Search over biaxial strain in the (001) plane for a prescribed volume per atom of Mg2AlAgSe4 (I-42m)

The question addressed here is which biaxial strain in the (001) plane gives Mg2AlAgSe4 (I-42m) a volume per atom of 26.821 Å³, with a tolerance of 0.020 Å³. The answer is obtained from BEEF-vdW calculations in VASP. Runs can be carried out at 0, +0.8, +1.6 and +2.4 % only.

Starting at 0 %, the value obtained is 26.502 Å³. With the value too low, the relation that stretching a crystal usually gives it more volume determines the side on which to continue. The run at +0.8 % returns 26.622 Å³.

A straight line through the last two runs reaches the target at about +2.13 %. The nearest available setting is +2.4 %, which gives 26.821 Å³. This value agrees with the target of 26.821 Å³ within the tolerance, so no further run is required.